### CaTi2PbSO5 (Amm2): finding the right pressure for a target lattice parameter c

Take CaTi2PbSO5 (Amm2). Which pressure gives it a lattice parameter c of 9.4257 Å, to within 0.0300 Å? We'll find out by running r2SCAN+rVV10 in the unnamed plane-wave code. Runs are possible at 0, 2.5, 5 and 10 GPa. That's the full list.

First run: 2.5 GPa. Result: 9.3059 Å. The last value was too low. We know pressure usually shortens the lattice parameters. That tells us the side to search. 0 GPa is next, and it gives 9.4441 Å. That is close enough to 9.4257 Å. The search is done after two runs.